Sought is the pressure at which VMoSe2S2 (P-6m2) has a lattice parameter a of 3.1752 Å (within 0.0020 Å). Calculations with PBE+D3(BJ) in GPAW 26.7.0 are used for this. Runs can be performed at the following settings only: 0, 1.5, 3 and 4.5 GPa.

A first run at 0 GPa gives 3.2080 Å.

It is known that pressure usually shortens the lattice parameters. With the current value too high, the search was therefore moved to 1.5 GPa, which gave 3.1916 Å.

A straight line through the last two runs reaches the target at about 3.0 GPa. The nearest available setting, 3 GPa, gives 3.1764 Å.

The result lies close enough to the target, and no further runs are needed. In total, three runs were made.